Search among crystals that contain tantalum for a given volume per atom

Goal: which of 11 crystals that contain tantalum has a volume per atom of 19.6 Å³, within 0.2 Å³? Volume per atom calculated one candidate at a time, with PBEsol in the unnamed code. Known mean atomic mass for each candidate:

| candidate | mean atomic mass (u) |
|---|---|
| Ti2TaGe6 (C222) | 79.2 |
| ZrTaWMoSi8 (P2) | 64.7 |
| TaVSi2 (R-3m) | 72.0 |
| Ta2P3 (P-6m2) | 91.0 |
| TaV2Ge6 (C222) | 79.8 |
| Ta2In3 (P4/m) | 141.3 |
| TaMoN (R3m) | 97.0 |
| Ta3WSi8 (C2) | 79.3 |
| Ta2Al3N3O4 (I-4m2) | 45.7 |
| Ta2Al3Rh (P6_3/mmc) | 91.0 |
| Ba3Ti2TaO9 (Cmmm) | 55.5 |

Among crystals that contain tantalum, earlier results link a higher mean atomic mass to a larger volume per atom in most cases. The choice follows this.

First candidate: Ta2P3. Volume per atom: 16.4 Å³.

Too low a result points to a higher mean atomic mass, and Ta2In3, at 141.3 u, is calculated next, yielding 19.5 Å³.

This is the crystal we were looking for. The search ends.